Here the goal is a minimum direct gap of 0.792 eV, to within 0.080 eV, and the candidates are 11 crystals of space group P2_1/m. Using optB88-vdW in CP2K 2026.2, we calculate them one at a time.

The table below collects the mean nearest-neighbour distance of each candidate, taken from earlier calculations.

| candidate | mean nearest-neighbour distance (Å) |
|---|---|
| Mo2SeS3 | 2.45 |
| Si2PbN4 | 1.79 |
| ZrSi2N4 | 1.79 |
| Si2GeN4 | 1.75 |
| Nb2O5 | 1.86 |
| MoO3 | 1.78 |
| SnSeS | 2.68 |
| ZrSeS | 2.61 |
| HfSeS | 2.59 |
| Si2SnN4 | 1.78 |
| HfSi2N4 | 1.78 |

Among crystals of space group P2_1/m, a larger mean nearest-neighbour distance has mostly gone together with a smaller minimum direct gap in earlier results. That helps decide which candidate to try. First up is Nb2O5, and its minimum direct gap is 2.749 eV. The result is above the target, so we turn to a crystal with a larger mean nearest-neighbour distance, namely ZrSeS (2.61 Å), which gives 0.784 eV. That matches the target of 0.792 eV, so this crystal is the one the search was after.